The aim is to identify one of 12 crystals of space group Pm that contain oxygen with a band gap of 0.900 eV, accurate to 0.080 eV, and rev-vdW-DF2 calculations in VASP 6.6.1 are carried out candidate by candidate.

As a starting point, the mean nearest-neighbour distance of every candidate is available from earlier calculations, and these values are given in the following table.

| candidate | mean nearest-neighbour distance (Å) |
|---|---|
| Cr3WO12 | 1.687 |
| SnPb3O4 | 2.217 |
| Cu2C2SN2O | 1.419 |
| WMoBr4O4 | 2.056 |
| Sn4Te2Se3SO2 | 2.443 |
| Mo4Te3Se3SO | 2.468 |
| Mg2ZnGe3O6 | 1.940 |
| WSiSb2O8 | 1.774 |
| Mo4Te3Se3O2 | 2.372 |
| WMoCl4O4 | 1.979 |
| SiAs2TeO8 | 1.745 |
| CdSn5O6 | 2.186 |

Since earlier results for crystals of space group Pm that contain oxygen show that those with a larger mean nearest-neighbour distance mostly have a smaller band gap, the mean nearest-neighbour distance of each candidate offered a guide to where its band gap would lie.

SiAs2TeO8 is taken as the first candidate and yields 1.588 eV. The value lies above the target, which points to a candidate whose mean nearest-neighbour distance is larger. For WMoBr4O4, with 2.056 Å, the result is 0.924 eV. This crystal is therefore the one that was sought, and the search ended there.